# On the strain along [0001] under uniaxial stress required for a given minimum direct gap of GaInN2 (P3m1)

For GaInN2 (P3m1), the strain along [0001] under uniaxial stress is sought at which the minimum direct gap equals 0.312 eV within a tolerance of 0.020 eV. The calculations are done with LDA in FLEUR. All calculations use crystal structures that had previously been relaxed with PBEsol. A run may be performed at each of the settings -1.2, 0, +1.2 and +2.4 %, but at no other setting.

The initial calculation at 0 % yields 0.349 eV. This exceeds the target. To learn which way to go, a second run is made at +1.2 %, which gives 0.271 eV. Since 0 % and +1.2 % are adjacent settings whose results enclose the target of 0.312 eV, and neither lies within the tolerance, no suitable setting exists. The best available is 0 %, giving 0.349 eV. A linear estimate between the two results puts the target at about +0.6 %.